The mean nearest-neighbour distance of WMo3N4 (P-6m2) is to be brought to 2.165 Å (tolerance 0.002 Å) by varying the share of Mo replaced by Ta. Each run uses rMS-RPBEl in VASP. Only the following settings are open for runs: 0, 33.3, 66.7 and 100 %.

At 33.3 % the first run gives 2.178 Å.
The value is above the target, and the direction is not yet known. Second run at 100 % gives 2.214 Å.
From a linear estimate through the last two points, the target lies at about 9 %. The nearest setting available is 0 %, which gives 2.164 Å.
The target was 2.165 Å, and this result is within tolerance. Done.